## Among crystals of space group P4/mmm, a crystal with the wanted maximum instantaneous d-shell moment

Out of 10 crystals of space group P4/mmm, we want the one with a maximum instantaneous d-shell moment of 1.2 μB within 0.1 μB. The maximum instantaneous d-shell moment comes from PBEsol+DMFT calculations in w2dynamics, done candidate by candidate. Keep in mind that the geometries were taken from an r2SCAN relaxation done beforehand. DMFT describes the paramagnet at 600 K. Earlier calculations give the maximum lasting d-shell moment for each candidate, as listed below.

```
candidate	max. lasting moment of a d shell (μB)
SrCrO2	3.816
SrFeO2	3.799
Pt3Ru	0.268
In2Rh	0.050
InAu2Pd	0.013
MnIn2	3.113
In6Ni	0.054
MnAl2	1.287
Al5Fe3	0.274
MnGa2	1.511
```

A useful guide for crystals of space group P4/mmm: in earlier results, a larger maximum lasting d-shell moment mostly came with a larger maximum instantaneous d-shell moment. We choose candidates with this in mind.

1. First up is MnAl2, with a result of 2.3 μB.
2. Too high. The next candidate is InAu2Pd, with a smaller maximum lasting d-shell moment of 0.013 μB, and it gives 0.6 μB.
3. A straight line through the last two results puts the target at a maximum lasting d-shell moment of about 0.463 μB. Of the candidates left, Al5Fe3 comes nearest (0.274 μB), and it gives 1.6 μB.
4. A linear estimate from the last two results points to a maximum lasting d-shell moment of about 0.170 μB. The closest remaining candidate is Pt3Ru, at 0.268 μB. It gives 1.6 μB.
5. Above target, so we go to In2Rh, whose maximum lasting d-shell moment is smaller at 0.050 μB. Result: 1.1 μB.

The result lies within the tolerance, so this crystal is the one we wanted.